### The strain along [0001] under uniaxial stress at which ZnHgSe2 (P3m1) attains a prescribed volume per atom

At which strain along [0001] under uniaxial stress does the volume per atom of ZnHgSe2 (P3m1) come to 27.35 Å³, within a tolerance of 0.02 Å³? Calculations with SevenNet-l3i5, carried out in SevenNet 0.13.0, are used to answer this. Runs were possible at -2, -1, 0, +1 and +2 % only, and the discussion below is confined to these settings.

Beginning at 0 %, the first run returns 27.15 Å³. At +1 %, the calculation gives 27.25 Å³. This setting was selected because the preceding value was too low and because stretching a crystal usually gives it more volume.

Drawing a straight line through the two most recent results, the target would be met at approximately +2.0 %. The calculation is therefore made at +2 %, the nearest available setting, and gives 27.36 Å³. At +2 %, the calculation gives 27.36 Å³, which satisfies the target of 27.35 Å³. In total, three runs were required.